The question is at which share of In replaced by Ga the mean nearest-neighbour distance of ScIn3O6 (R3) reaches 2.125 Å, within 0.008 Å. I answered it with PBE calculations in Quantum ESPRESSO 7.5. For this one, runs can be done at 0, 33.3, 66.7 and 100 % and nowhere in between.

A first calculation at 66.7 % comes out at 1.987 Å. This falls short of the target. To find out which way to move, the next run is at 0 %, and it comes out at 2.121 Å. That is within the tolerance, so the search stops here.